The question is which of 14 crystals that contain tin has a band gap of 1.01 eV, within 0.08 eV. Candidates were calculated one after another with PBE+D3(BJ) using CP2K. The geometries were taken from an earlier relaxation with PBEsol.

The mean atomic mass of each candidate is already known and is listed below.

| candidate | structure | mean atomic mass (u) |
|---|---|---|
| SiGeSnN4 | Cm | 39 |
| BaSnO3 | cubic perovskite | 61 |
| MgZnSnO4 | Imma | 39 |
| ZnSnO3 | R-3 | 46 |
| SiGeSn2O8 | Pm | 39 |
| AgAuSn2 | Pmma | 136 |
| GeSnO4 | P-42_1m | 43 |
| Mg2Sn3O8 | C2/m | 41 |
| Li2SnN2 | P-3m1 | 32 |
| InAgAuSn | Pmm2 | 135 |
| Sn3N4 | P31c | 59 |
| In3Au2Sn | R3m | 143 |
| Si2SnSe8C | P3m1 | 68 |
| Mg6SnTe3S4 | Immm | 55 |

Among crystals that contain tin, a higher mean atomic mass has been found in earlier results to go mostly with a smaller band gap, and the choice of candidates was guided accordingly.

The calculation for BaSnO3, taken first, gave 0.72 eV. Too low a result led to the choice of a crystal with a lower mean atomic mass, namely GeSnO4 (43 u), which yielded 0.96 eV. This crystal was therefore identified as the one sought, after two runs.